The question is at which shear strain between [0001] and [1-100] the mean nearest-neighbour distance of Ru (hcp) reaches 2.59 Å, within 0.01 Å. Calculations with PBEsol in the unnamed plane-wave code answer it. Runs are available only at 0, +1.12, +2.25 and +3.38 %.

Starting at 0 %, the calculation gives 2.63 Å. The starting setting was the most extreme one available. Its value exceeded the target. Settings on the far side do not exist, so the search moved the other way. With +2.25 %, the value is 2.61 Å. The last change helped, but not enough. The next setting is +3.38 %. There the value is 2.59 Å. No further runs are needed. The tolerance is met.

The following table gives every run from the text above. The rows follow the order of the runs.

| strain (%) | mean nearest-neighbour distance (Å) |
|---|---|
| 0 | 2.63 |
| 2.25 | 2.61 |
| 3.38 | 2.59 |